This search seeks the pressure for which the minimum direct gap of H5C9SClO (P-1) equals 1.147 eV within 0.008 eV. All runs are rVV10 calculations in VASP. Only the settings 0, 1, 2, 3 and 4 GPa are available for calculation.

The first run, at 0 GPa, gives 1.250 eV. A value that is too high at the end of the range leaves only one direction open. This was the case for the first run. The next run used 1 GPa. The calculation gave 1.202 eV. The last two runs, joined by a straight line, point to about 2.1 GPa. The closest available setting, 2 GPa, gives 1.163 eV.

The last step moved toward the target without reaching it. Going further, the run at 4 GPa gives 1.119 eV. A straight line through the last two runs reaches the target at about 2.7 GPa. The nearest available setting is 3 GPa, which gives 1.124 eV. Between 2 GPa and 3 GPa there is no further setting to try. The results for these two settings enclose the target of 1.147 eV. Neither is close enough to it. The best available choice is 2 GPa, which gives 1.163 eV. A linear estimate puts the target at about 2.4 GPa.